The task is to find the biaxial strain in the (100) plane at which the density of KLiHI (P4mm) reaches 2.414 g/cm³, to within 0.010 g/cm³. Calculations with PBE in VASP are used to answer it. Runs are limited to -1.5, 0, +1.5 and +3 %, and no intermediate settings are available.

A first calculation at +1.5 % yields 2.485 g/cm³. The result stands too high, and stretching a crystal usually lowers its density. On that basis +3 % is chosen next and gives 2.417 g/cm³. That lies within tolerance, and no further runs are needed.